The task is to pick, from 11 crystals of three elements, one with an effective hole mass of 0.461 mₑ, allowing 0.050 mₑ either way. The effective hole mass of each candidate is calculated with r2SCAN in GPAW 26.7.0, one at a time. The structures themselves come from an earlier relaxation with PBE, not from the method used for the properties.

The table below lists the minimum direct gap for each candidate, taken from earlier calculations.

```
candidate,minimum direct gap (eV)
Al3AsP2 (Pmm2),1.8
ScInN2 (R-3m),2.8
AlGa7As8 (Cm),0.8
Si3GeO8 (Cmmm),4.3
SiGeO4 (I4_1md),3.4
RuAsP (Pmn2_1),1.0
Al4GaP5 (I-4),2.4
Al2AsP (R3m),2.6
Al3As2P (P3m1),2.6
Al2SeS (Pmn2_1),2.1
GaCuSe2 (I-42d),0.3
```

Our choice was guided by earlier results for crystals of three elements, which show that those with a larger minimum direct gap mostly also have a larger effective hole mass.

We start with Al4GaP5. Its effective hole mass is 0.335 mₑ.

That lies below the target, so we move to ScInN2, which has a larger minimum direct gap of 2.8 eV. The calculation gives 0.430 mₑ.

This is the crystal we were looking for, so the search ends here after two runs.